**Required biaxial strain in the (010) plane for a target density in Hf2AlGa (Cmmm)**

This memo tracks a search on Hf2AlGa (Cmmm). The biaxial strain in the (010) plane is varied until the density is 10.36 g/cm³ within 0.02 g/cm³. All runs use PET-OMAD-S in UPET 0.3.1. The run grid is fixed at -1, 0, +1 and +2 %. Points between these settings cannot be run.

At 0 %, the first calculation gives 10.40 g/cm³. The last result was too high. The next step follows because stretching a crystal usually lowers its density. It is +2 %, which gives 10.18 g/cm³. Bracket: 0 % to +2 %. Next setting inside the bracket: +1 %. Result: 10.28 g/cm³. No setting meets the tolerance. The target 10.36 g/cm³ lies between the results for 0 % and +1 %, two neighbouring settings. Neither is close enough. The nearest is 0 %, with 10.40 g/cm³. A straight line between the two results reaches the target at about +0.3 %.